## Finding the share of Zr replaced by Al that gives Zr (fcc) the wanted density of states near the Fermi level

We look for the share of Zr replaced by Al at which Zr (fcc) has a density of states near the Fermi level of 0.802 states/eV per atom, within 0.050 states/eV per atom, and run PBEsol calculations in VASP to find it. Only 0, 25, 50 and 75 % are available as settings for the runs.

At 50 %, the first calculation yields 0.711 states/eV per atom. This is too low, and one run does not show which way to go, so we try 0 % next. It gives 1.417 states/eV per atom.

The runs at 0 % and 50 % enclose the target, so we pick 25 % between them and obtain 0.835 states/eV per atom. With this result inside the tolerance, the search is complete.